### Searching crystals with the bcc structure for a target entropy at 298 K

Which of 8 crystals with the bcc structure had an entropy at 298 K of 29.63 J/(K·mol of atoms), within 1.00 J/(K·mol of atoms)? To find out, we calculated the entropy at 298 K of one candidate at a time, using PET-OMAD-S in UPET.

The volume per atom of each candidate was already known from earlier calculations. We listed these values in the table below.

```
candidate  volume per atom (Å³)
W                          15.7
Ta                         17.7
Mo                         15.3
Li                         20.2
Ba                         58.1
Cr                         11.1
Nb                         17.5
Sr                         51.1
```

From earlier results we knew that, for crystals with the bcc structure, the entropy at 298 K mostly rose with the volume per atom. So when we needed a higher entropy at 298 K, we looked at candidates with a larger volume per atom.

The search started with Ta. The calculation gave 43.36 J/(K·mol of atoms). Too high. We moved to a crystal with a smaller volume per atom and chose Cr, at 11.1 Å³. Its result was 22.98 J/(K·mol of atoms). A straight line through the last two results gave about 13.3 Å³ for the volume per atom we needed. The closest candidate still available was Mo, at 15.3 Å³, and it gave 29.19 J/(K·mol of atoms). This was the crystal we had been looking for, so the search stopped here.